### Search over strain along [100] under uniaxial stress for a target band gap of Nb2O5 (C2/c)

We look for the strain along [100] under uniaxial stress that brings the band gap of Nb2O5 (C2/c) to 2.70 eV, to within 0.01 eV, with PBEsol calculations run in Quantum ESPRESSO. You can run the calculation at -1.5, -1, -0.5 and 0 %, but at no other setting.

Starting point: 0 %, giving 2.59 eV. The first run used an end setting of the range and its result was too low, so only settings on one side remain. The next is -1 %, which gives 2.67 eV. A straight line through the last two results points to roughly -1.38 %. We take -1.5 %, the nearest setting available, and get 2.70 eV. That meets the target 2.70 eV within the tolerance. Search complete after three runs.

Table of the runs described above, in the order made:

| strain (%) | band gap (eV) |
|---|---|
| 0 | 2.59 |
| -1 | 2.67 |
| -1.5 | 2.70 |